Among 8 point defects in crystals that contain gallium, one with a maximum gap near the Fermi level of 3.59 eV is sought. The tolerance is 0.10 eV. Calculations run one by one with the unnamed plane-wave code and LDA.

The following table shows the distance to the site's neighbours for each candidate. The values come from earlier calculations.

| candidate | crystal structure | defect | mean distance to neighbours (Å) |
|---|---|---|---|
| GaAlAs2 | Cm | Si-doped, cell of 24 atoms | 2.3912 |
| K2Ga3 | I4/mmm | 3.33% Hg | 2.8323 |
| AlGaCu2Se4 | I-4 | Sb-doped, cell of 32 atoms | 2.5116 |
| GaTeCl | – | Si-doped, sheet, cell of 36 atoms | 2.0987 |
| AlGaO3 | R3c | 12.5% Si | 1.8131 |
| Al2Ga2As3P | R3m | Zn-doped, cell of 32 atoms | 2.3756 |
| AlGaIn2O6 | P-6m2 | Zn-doped, cell of 40 atoms | 1.9772 |
| ScAlGaInO6 | R3 | Zr-doped, cell of 40 atoms | 2.1124 |

Earlier results for point defects in crystals that contain gallium show a trend. Those with a larger distance to the site's neighbours mostly have a smaller maximum gap near the Fermi level. This guides the choice of candidate.

The first candidate is Zn-doped Al2Ga2As3P. Its maximum gap near the Fermi level comes out as 1.02 eV.

The target is higher. Hence AlGaO3 with 12.5% Si is tried, whose distance to the site's neighbours is smaller at 1.8131 Å. Its value is 3.92 eV.

The last two results, joined by a straight line, suggest a distance to the site's neighbours of about 1.8771 Å. Among those left, Zn-doped AlGaIn2O6 (1.9772 Å) is closest, and it gives 1.77 eV.

No match was found. For the wanted crystal, the distance to the site's neighbours should lie between 1.8131 Å and 1.9772 Å. This follows from the results so far and from the rule that guided the search. No candidate left untried falls between these values. The result nearest to this range was that of AlGaO3 with 12.5% Si, at 3.92 eV.